Calculations with PBE in VASP were run on one candidate at a time to find which of 14 crystals that contain oxygen had a refractive index of 2.00, within 0.03.

Values of band gap for each candidate, taken from earlier calculations, were as follows.

```
candidate            band gap (eV)
BaSrHfTiO6 (Pmmm)            2.300
BaSrHfPbO6 (Pmm2)            1.393
RbCa4AsO3 (P-6m2)            1.332
Li4SO (P4/mmm)               2.779
BaCaZr2O6 (P4/mmm)           3.227
HfSi3O8 (C2/m)               3.418
MgAl2O4 (spinel)             5.128
Mg2In2O5 (P6_3/mmc)          1.411
SnO2 (R32)                   2.026
NaLi2C3N3O3 (Cm)             4.659
Ca2ScTaO6 (Pmm2)             2.913
LiCNO (R3m)                  4.795
Na2TaNbO6 (Pmm2)             1.966
Mg2ZnCdO4 (Amm2)             1.502
```

Earlier results for crystals that contain oxygen showed that those with a larger band gap mostly had a lower refractive index. This guided the choice of candidates. The first calculation, for RbCa4AsO3, gave 2.09. Being too high, the value called for a crystal with a larger band gap. Na2TaNbO6, at 1.966 eV, was chosen and gave 2.27. The result for Na2TaNbO6 did not follow the rule of thumb and moved away from the target. Band gap was evidently not all that mattered, and further candidates were calculated. To bring the value down toward the target, HfSi3O8 was taken next for its larger band gap of 3.418 eV. The result was 1.99. This crystal was accepted as the one sought, which ended the search.